## Selection among crystals that contain tungsten by density

Calculations with rev-vdW-DF2 in VASP are carried out on 11 crystals that contain tungsten, one at a time, to find one with a density of 5.7 g/cm³, within 0.1 g/cm³. For all candidates, the mean atomic mass is available in advance. The values are as follows.

| candidate | structure | mean atomic mass (u) |
|---|---|---|
| VWMo2S8 | Imm2 | 57 |
| NbReW2Se8 | Pmm2 | 107 |
| WMoP2I2 | Pmc2_1 | 99 |
| WMoSe4 | Cm | 99 |
| ReWMo2S8 | Pmm2 | 68 |
| WTeSe | Pm | 130 |
| VWS4 | P-6m2 | 61 |
| W2TeS3 | P3m1 | 99 |
| ZrWSe4 | Pmn2_1 | 98 |
| WMoTe4 | P-6m2 | 132 |
| HfWSe2S2 | P3m1 | 97 |

Previous calculations on crystals that contain tungsten show a tendency for the density to be higher when the mean atomic mass is higher. This tendency informs the choice of the next candidate. The search begins with VWMo2S8. Its density is calculated to be 5.4 g/cm³. This is too low, so a crystal with a higher mean atomic mass is chosen next: VWS4, with a mean atomic mass of 61 u. It gives 5.7 g/cm³. This crystal is therefore the one sought, and the search ends after two runs.